Choosing the biaxial strain in the (0001) plane that gives BaO (NiAs type) a wanted density

The question is at which biaxial strain in the (0001) plane the density of BaO (NiAs type) reaches 6.05 g/cm³, within 0.01 g/cm³. Calculations with PBE+D3(BJ) in GPAW 26.7.0 answer it. Calculations are available only at -1, -0.5, 0, +0.5 and +1 %.

The first run is at 0 %. It gives 6.15 g/cm³. The current value is too high. From physics, stretching a crystal usually lowers its density. The search therefore moves to +1 %. This run gives 6.05 g/cm³. That meets the target of 6.05 g/cm³. No further runs are needed.